The strain along [001] under uniaxial stress that gives PaNa3F8 (I4/mmm) a chosen volume per atom

The task is to find the strain along [001] under uniaxial stress that brings the volume per atom of PaNa3F8 (I4/mmm) to 14.22 Å³, within 0.02 Å³. Each run uses SevenNet-l3i5 in SevenNet 0.13.0. Only the settings -1.2, 0, +1.2 and +2.4 % are available for this search.

The initial setting is -1.2 %, and the result is 13.91 Å³. The value so far is too low. Since stretching a crystal usually gives it more volume, the search moves to +1.2 %, which gives 14.12 Å³. By a linear estimate from the last two runs, the target lies at about +2.3 %. At the nearest setting, +2.4 %, the result is 14.23 Å³. This meets the target of 14.22 Å³ within the tolerance, so no further run follows.